For In2SbAs (P-6m2), the pressure that brings the mean nearest-neighbour distance to 2.8626 Å within 0.0020 Å was sought through calculations with PET-MAD-S 1.6 in UPET. Runs are restricted to the settings 0, 1, 2, 3 and 4 GPa.

The search was begun at 0 GPa, where 2.9118 Å was obtained.
The result up to this point was too high. This, together with the fact that pressure usually brings the atoms closer together, led to 2 GPa being calculated next, and 2.8855 Å was obtained.
According to a straight line through the two latest results, the target lies at about 3.7 GPa. At 4 GPa, the nearest possible setting, 2.8618 Å was obtained.
The value agrees with the target of 2.8626 Å within the tolerance, and the search was therefore stopped after three runs.